# Screening crystals that contain indium for a given minimum direct gap

Among 11 crystals that contain indium, a crystal with a minimum direct gap of 1.476 eV is sought, with a tolerance of 0.020 eV. Each candidate is calculated in turn, using PBE0 in VASP. Structural relaxation preceded these calculations and was done with PBE+D3(BJ).

The mean atomic mass of each candidate is already known and listed below.

```json
[
  {"candidate": "InP", "structure": "R-3m", "mean atomic mass (u)": 73},
  {"candidate": "Ga3InS4", "structure": "P3m1", "mean atomic mass (u)": 57},
  {"candidate": "GaIn3TeSe3", "structure": "P3m1", "mean atomic mass (u)": 97},
  {"candidate": "GaIn3Te4", "structure": "P3m1", "mean atomic mass (u)": 116},
  {"candidate": "Ga3InTe4", "structure": "P3m1", "mean atomic mass (u)": 104},
  {"candidate": "InSb3Te3Se3", "structure": "R3m", "mean atomic mass (u)": 110},
  {"candidate": "Zn3In2S6", "structure": "P3m1", "mean atomic mass (u)": 56},
  {"candidate": "InSe", "structure": "P6_3/mmc", "mean atomic mass (u)": 97},
  {"candidate": "GaInSe2", "structure": "P-6m2", "mean atomic mass (u)": 86},
  {"candidate": "Ga3InSe4", "structure": "P3m1", "mean atomic mass (u)": 80},
  {"candidate": "In4Te2SeS", "structure": "P3m1", "mean atomic mass (u)": 103}
]
```

Earlier results for crystals that contain indium show that those with a higher mean atomic mass mostly have a smaller minimum direct gap. This guides the choice of candidates. Zn3In2S6 is calculated first. The result is 1.533 eV. Since the result lies above the target, a crystal with a higher mean atomic mass is taken next: Ga3InS4, at 57 u, which gives 2.861 eV. The rule of thumb fails for Ga3InS4, whose result moved away from the target. The mean atomic mass does not determine everything. Since the result lies above the target, a crystal with a higher mean atomic mass is taken next: GaIn3Te4, at 116 u, which gives 1.458 eV. With this result, the target of 1.476 eV is met within the tolerance. The crystal sought has thus been found.